## InAs (zinc blende): finding the pressure that gives the wanted minimum direct gap

Goal: a minimum direct gap of 0.72 eV for InAs (zinc blende), within 0.02 eV, by adjusting the pressure. Calculations: HSE06, VASP. Runs are possible at 0, 1, 2, 3 and 4 GPa and at no other settings.

The first run, at 1 GPa, gives 0.53 eV. Since the result is too low and I could not yet tell which way to move, I tried 0 GPa: 0.44 eV.

From a linear estimate over the last two runs, the target should be near 3.1 GPa. The nearest setting I can use is 3 GPa: 0.71 eV. That is within the tolerance, so the search ends here.

All runs mentioned so far, in the order I made them:

\begin{tabular}{lr}
\hline
pressure (GPa) & minimum direct gap (eV) \\
\hline
1 & 0.53 \\
0 & 0.44 \\
3 & 0.71 \\
\hline
\end{tabular}